This search looks for the biaxial strain in the (010) plane at which the mean nearest-neighbour distance of In5As3P2 (Imm2) equals 2.580 Å, to within 0.001 Å. All runs are done with r2SCAN in GPAW. The search is limited to the settings -0.75, 0, +0.75 and +1.5 %, since runs are possible there and nowhere else.

At 0 %, the first value is 2.588 Å. So far the result is too high. It is known that stretching a crystal usually moves its atoms apart. This points to −0.75 % as the next setting, which gives 2.580 Å. This is within the tolerance, and the search ends after two runs.